The task is to pick, from 14 indium-doped crystals, a crystal whose change in volume per atom is 0.44 %, within 0.10 %. The change in volume per atom is computed with r2SCAN in the unnamed code, one candidate after another.

The table below lists the distance to the site's neighbours of each candidate, as known from earlier calculations.

\begin{tabular}{lrrr}
\hline
candidate & crystal structure & defect & mean distance to neighbours (Å) \\
\hline
Ni2SiGe & P2\_1/m & In-doped, cell of 32 atoms & 2.53 \\
Cu2ZnSnSe4 & I-42m & In-doped, cell of 40 atoms & 2.61 \\
Si3Ge11 & Cm & In-doped, cell of 28 atoms & 2.59 \\
Mg2CdHgTe4 & P3m1 & In-doped, cell of 32 atoms & 2.91 \\
CaZn2Sb2 & P-3m1 & In-doped, cell of 30 atoms & 2.86 \\
Li2MgBi & P4/mmm & In-doped, cell of 32 atoms & 3.09 \\
IrO2 & Pa-3 & In-doped, cell of 24 atoms & 2.13 \\
Ti5Ga4 & P6\_3/mcm & In-doped, cell of 36 atoms & 2.92 \\
Mg3Sb2 & P-3m1 & In-doped, cell of 45 atoms & 3.04 \\
Ga2HgS4 & I-4 & In-doped, cell of 35 atoms & 2.57 \\
TiIrO4 & Cmmm & In-doped, cell of 24 atoms & 2.12 \\
Al & hcp & In-doped, cell of 48 atoms & 2.90 \\
Mg2ZnO3 & P-3m1 & In-doped, cell of 24 atoms & 2.21 \\
Ti3VSi2Ge2 & Pmmm & In-doped, cell of 32 atoms & 2.82 \\
\hline
\end{tabular}

Earlier results for indium-doped crystals suggest that a larger distance to the site's neighbours usually goes with a smaller change in volume per atom, and we use that to guide the choice.

I started with In-doped Mg2ZnO3, whose change in volume per atom comes out as 5.83 %.

The value is above the target. A crystal with a larger distance to the site's neighbours is needed, so I took In-doped Mg3Sb2 (distance to the site's neighbours of 3.04 Å), and it gives 0.49 %.

That is within tolerance, so this crystal is the answer to the search.